For LaCd (CsCl type), the question is which pressure brings the Fermi velocity to 3.60 ×10⁵ m/s, within 0.02 ×10⁵ m/s. Runs with PBEsol in VASP 6.6.1 settle it. Calculations are available only at the following settings: 0, 1, 2 and 3 GPa.

The search starts at 0 GPa, where the calculation gives 3.29 ×10⁵ m/s. A value that is too low at the very edge of the range leaves only one side to search. Of the settings on that side, 1 GPa comes next. It gives 3.40 ×10⁵ m/s. The last two runs, joined by a straight line, point to roughly 2.8 GPa. At 3 GPa, the nearest available setting, the result is 3.60 ×10⁵ m/s. This lies within the tolerance of the target, so the search ends after three runs.